The goal is to find the strain along [110] under uniaxial stress at which the volume per atom for Na4WMoO8 (F-43m) comes to 13.63 Å³, within 0.01 Å³. I ran PBEsol calculations in VASP 6.6.1 at several settings. We can only run at -1.2, 0, +1.2 and +2.4 %, which means the closest match among those is the best we can report.

Starting at -1.2 %, the result is 13.41 Å³. The current value is too low, and stretching a crystal usually gives it more volume. That makes 0 % the sensible next step. It gave 13.48 Å³. A straight line through the last two runs hits the target at about +2.6 %. The nearest setting available is +2.4 %, which gives 13.63 Å³. That's within the tolerance, so the search is done.